I look for the pressure that gives CdPb4Te5 (C2/m) a lattice parameter a of 15.096 Å, within 0.030 Å. Method: r2SCAN, run in VASP. Runs are possible at 0, 1.5, 3, 4.5 and 6 GPa only.

At 1.5 GPa the result is 14.948 Å. So far the result is too low. I know that pressure usually shortens the lattice parameters. That points to 0 GPa, and there I got 15.109 Å. 0 GPa meets the target with 15.109 Å. I needed two runs.